Which of 13 films that contain aluminium has an electron affinity of 4.874 eV, within 0.050 eV? Calculations with PBE in GPAW, one candidate at a time, can find out. Each candidate's band gap has been calculated before, and the values are listed below.

| candidate | crystal structure | film | band gap (eV) |
|---|---|---|---|
| AlGa3InAs5(010) | Cm | 6.2 Å | 0.5 |
| AlGa5N6(10-10) | P31m | 14.4 Å | 2.0 |
| Al2GaAs2P(100) | I-4m2 | 6.0 Å | 0.3 |
| AlInS3(11-20) | R3c | 9.5 Å | 1.4 |
| InAlN2(110) | I-42d | 10.1 Å | 1.0 |
| AlInP2(11-20) | R3m | 4.1 Å | 2.1 |
| Al5As2P3(100) | Imm2 | 5.9 Å | 0.3 |
| YAlO3(11-20) | R-3c | 10.6 Å | 4.0 |
| GaAlAs2(100) | C2 | 14.2 Å | 0.9 |
| Al2CS(11-20) | P3m1 | 5.2 Å | 0.8 |
| AlInAsP(11-20) | R3m | 4.1 Å | 1.9 |
| Al2In2P3N(11-20) | – | 8 Å, N at the surface | 0.8 |
| Al2BAs3(11-20) | P3m1 | 3.8 Å | 1.6 |

Among films that contain aluminium, a larger band gap has mostly gone together with a smaller electron affinity in earlier results, and that pattern guides the search. The first candidate is AlInAsP(11-20), and its electron affinity comes out as 3.625 eV. To bring the value up, a crystal with a smaller band gap is chosen: Al2GaAs2P(100), at 0.3 eV. It gives 4.872 eV. This crystal fits, and the search ends here.